Using GLLB-SC in GPAW, we calculate the minimum direct gap of 12 crystals with the antifluorite structure one by one until a value of 6.25 eV, within 0.04 eV, is found. The geometries were taken from a preceding relaxation with PBEsol.

Each candidate's mean atomic mass is available beforehand and is shown below.

| candidate | mean atomic mass (u) |
|---|---|
| K2Se | 52.39 |
| Na2Se | 41.65 |
| K2O | 31.40 |
| Li2S | 15.31 |
| Li2Se | 30.95 |
| K2S | 36.75 |
| Be2C | 10.01 |
| K2Te | 68.60 |
| Rb2Se | 83.30 |
| Rb2O | 62.31 |
| Li2Te | 47.16 |
| Na2O | 20.66 |

The choice of the next candidate follows a tendency seen in earlier results for crystals with the antifluorite structure, where a higher mean atomic mass mostly goes with a smaller minimum direct gap.

We start with K2Te, which gives 5.40 eV.

With the result below the target, we continue with K2S, whose mean atomic mass is lower at 36.75 u. It gives 6.26 eV.

No further crystals need to be examined, since this one meets the target within the tolerance.